### The elastic constant C44 of elemental crystals and the search for a target value

Which of 10 elemental crystals has an elastic constant C44 of 72.6 GPa, within 3.0 GPa? This is found by calculations with WC in GPAW 26.7.0, one candidate at a time.

The mean nearest-neighbour distance of each candidate is known from earlier calculations. The values are listed below.

```json
[
  {"candidate": "Na (bcc)", "mean nearest-neighbour distance (Å)": 3.633},
  {"candidate": "Ta (bcc)", "mean nearest-neighbour distance (Å)": 2.849},
  {"candidate": "Au (bcc)", "mean nearest-neighbour distance (Å)": 2.832},
  {"candidate": "C (diamond)", "mean nearest-neighbour distance (Å)": 1.540},
  {"candidate": "Hf (fcc)", "mean nearest-neighbour distance (Å)": 3.133},
  {"candidate": "Sn (diamond)", "mean nearest-neighbour distance (Å)": 2.827},
  {"candidate": "Ti (fcc)", "mean nearest-neighbour distance (Å)": 2.866},
  {"candidate": "Li (bcc)", "mean nearest-neighbour distance (Å)": 2.996},
  {"candidate": "Sc (fcc)", "mean nearest-neighbour distance (Å)": 3.218},
  {"candidate": "Si (diamond)", "mean nearest-neighbour distance (Å)": 2.355}
]
```

Earlier results for elemental crystals show that those with a larger mean nearest-neighbour distance mostly have a lower elastic constant C44. This is used to guide the choice.

For Na, taken first, an elastic constant C44 of 6.2 GPa is found.

This is too low. So a crystal with a smaller mean nearest-neighbour distance is taken next: Sc, with 3.218 Å. It gives 34.7 GPa.

A linear estimate points to a mean nearest-neighbour distance of about 2.666 Å. Among the remaining crystals, Sn is closest (2.827 Å). For it, 27.6 GPa is found.

For Sn, the value moved the wrong way. The mean nearest-neighbour distance is therefore not the only factor. The search goes on. As the result falls short of the target, the search moves to a smaller mean nearest-neighbour distance. The next candidate, Si (2.355 Å), yields 73.6 GPa.

This is the crystal that was looked for, and the search ends.